Matching a set density of states near the Fermi level among films that contain tungsten

Which of 9 films that contain tungsten has a density of states near the Fermi level of 0.560 states/eV per atom, within 0.030 states/eV per atom? The density of states near the Fermi level is calculated with PBE in GPAW, one candidate at a time. Known mean nearest-neighbour distance of the candidates, from earlier calculations, is listed below.

| candidate | crystal structure | film | mean nearest-neighbour distance (Å) |
|---|---|---|---|
| W3Mo4(001) | C2/m | 15.7 Å | 2.665 |
| PdWSi(001) | Pnma | 14.9 Å | 2.461 |
| Al5W2(11-20) | – | 10 Å, W at the surface | 2.613 |
| WMoN2(110) | I4mm | 6.0 Å | 2.015 |
| WSiGe(010) | Fmm2 | 14.0 Å | 2.577 |
| TaWMo(11-20) | P3m1 | 4.5 Å | 2.593 |
| Nb3W(110) | Fm-3m | 9.2 Å | 2.734 |
| NbWSi2Ge2(010) | Amm2 | 7.0 Å | 2.600 |
| K2WCl6(111) | Fm-3m | 11.5 Å | 2.608 |

The choice is guided by earlier results for films that contain tungsten: where the mean nearest-neighbour distance is larger, the density of states near the Fermi level is mostly higher as well. W3Mo4(001) is run first and yields 0.736 states/eV per atom. Too high. Next comes WSiGe(010), with a smaller mean nearest-neighbour distance of 2.577 Å, giving 0.570 states/eV per atom. This crystal is the one looked for, found after two runs.